# Band gap target across crystals that contain gallium

Target: band gap of 1.094 eV, tolerance 0.100 eV, among 13 crystals that contain gallium. Band gap is computed per candidate, using PBE in GPAW. All structures were relaxed with PBEsol before these calculations.

Mean atomic mass is already known for all candidates:

```
candidate    structure  mean atomic mass (u)
AlGa5As6          P31m                  68.8
ScAlGa2O6       P4/mmm                  30.7
Ga2InAsP2         P3m1                  65.2
ScGaSeS2          P2/m                  51.6
Al3GaSb4          Amm2                  79.7
Ga5As3P2            Cm                  63.5
ScNbAlGaSb2         Cm                  79.7
Zr6Ga2Co         P-62m                  82.9
Ga2AsP            Cmm2                  61.3
GaIn4P5           Imm2                  68.4
BaGa4           I4/mmm                  83.2
Mg2Al3GaO8        R-3m                  23.4
GaAsO4          P3_121                  34.8
```

Earlier results for crystals that contain gallium show that a higher mean atomic mass mostly comes with a smaller band gap. This guides the choice of candidate. Mg2Al3GaO8 is run first and gives 4.597 eV. The result is above target, so AlGa5As6, with a higher mean atomic mass of 68.8 u, is next. It gives 0.697 eV. Straight-line estimate for mean atomic mass: 64.2 u. Of the remaining crystals, Ga5As3P2 (63.5 u) comes closest. Result 1.048 eV. This crystal meets the target within tolerance. The search stops here.